The goal here is to find the pressure at which HfTiSiGeO8 (I-4m2) has a lattice parameter a of 6.279 Å, within 0.010 Å. We answer this with PET-MAD-S 1.6, using UPET 0.3.1. The runs can only be made at the following settings: 0, 5, 10 and 20 GPa.

We start at 0 GPa. This gives 6.488 Å. We know that pressure usually shortens the lattice parameters. With the current value too high, this points to 10 GPa as the next setting, which gives 6.368 Å. If we draw a straight line through the last two results, it meets the target at roughly 17.4 GPa. We use the closest setting, 20 GPa, and obtain 6.272 Å. This meets the tolerance, and the search finishes.